# Finding the share of Sc replaced by Al that gives ScN (rock salt) a set Debye temperature

For ScN (rock salt), the share of Sc replaced by Al that gives a Debye temperature of 1190.7 K, within 10.0 K, is sought with MACE-MPA-0 calculations in MACE 0.3.16. Only the settings 0, 25, 50, 75 and 100 % are available for runs.

Run one: 50 %, with 931.0 K.

One run cannot tell which way raises the value. A run at 100 % gives 1189.7 K.

This is within tolerance of the target, 1190.7 K, and the search ends after two runs.